Among 10 point defects in crystals that contain selenium, we look for a change in volume per atom of −3.0 %, allowing a tolerance of 0.2 %. The change in volume per atom is computed with MACE-MPA-0 in MACE, one candidate at a time.

For each candidate, the distance to the site's neighbours from earlier calculations is given in the table below.

<table>
<tr><th>candidate</th><th>crystal structure</th><th>defect</th><th>mean distance to neighbours (Å)</th></tr>
<tr><td>ZnCdTeSe</td><td>P3m1</td><td>V-doped, cell of 32 atoms</td><td>2.674</td></tr>
<tr><td>Bi2SeO2</td><td>I4/mmm</td><td>F-doped, cell of 25 atoms</td><td>2.493</td></tr>
<tr><td>NiAsSe</td><td>P2_13</td><td>N-doped, cell of 24 atoms</td><td>2.180</td></tr>
<tr><td>Zn3TeSeS</td><td>P3m1</td><td>Sb-doped, cell of 36 atoms</td><td>2.593</td></tr>
<tr><td>CdCuAgSiSe4</td><td>I-4</td><td>Bi-doped, cell of 32 atoms</td><td>2.886</td></tr>
<tr><td>Li2ZnSnSe4</td><td>I-4</td><td>Bi-doped, cell of 32 atoms</td><td>2.853</td></tr>
<tr><td>In2Ag2Se3S</td><td>C2</td><td>O-doped, cell of 32 atoms</td><td>2.270</td></tr>
<tr><td>Cu2ZnSnSe4</td><td>I-4</td><td>I-doped, cell of 40 atoms</td><td>2.830</td></tr>
<tr><td>MgZnSe2</td><td>P3m1</td><td>As-doped, −0.8% biaxial strain in the (0001) plane, cell of 36 atoms</td><td>2.455</td></tr>
<tr><td>Cu3AsSe4</td><td>I-42m</td><td>Hg-doped, cell of 32 atoms</td><td>2.675</td></tr>
</table>

For point defects in crystals that contain selenium, earlier results indicate that the change in volume per atom is mostly larger when the distance to the site's neighbours is larger. The search makes use of this.

The search begins with I-doped Cu2ZnSnSe4. Its change in volume per atom is 1.7 %. The result lies above the target. Moving to a smaller distance to the site's neighbours, we calculate O-doped In2Ag2Se3S (distance to the site's neighbours 2.270 Å) and find −2.9 %. No further crystals need to be examined, since this one meets the target within the tolerance.